This section seeks the strain along [100] under uniaxial stress that brings the minimum direct gap of Nb2O5 (C2/m) to 2.74 eV, within 0.01 eV. The calculations are done with PW91 in VASP 6.6.1. Only the settings -1, 0, +1 and +2 % were available for the runs.

A first run is made at 0 % and gives 2.68 eV. This is too low, and a single run does not show which way to go, so a second run is made at +1 %. It gives 2.61 eV.

From a straight line through the last two points, about -0.9 % should reach the target. Running at the nearest setting, -1 %, gives 2.74 eV. The tolerance is satisfied at this point, which concludes the search.

Gathered here, in order of execution, are all the runs discussed in the preceding paragraphs.

| strain (%) | minimum direct gap (eV) |
|---|---|
| 0 | 2.68 |
| 1 | 2.61 |
| -1 | 2.74 |